At which share of Pb replaced by Sn does the mean nearest-neighbour distance of Pb (fcc) reach 3.382 Å, within 0.007 Å? We answer this with PBEsol calculations in VASP. The choice is limited to 0, 25, 50, 75 and 100 %, the only settings at which runs can be made.

The first run, at 50 %, gives 3.407 Å.
The result lies above the target. A second run at 75 % shows which way to go: it gives 3.383 Å.
That is close enough to 3.382 Å, so we stop.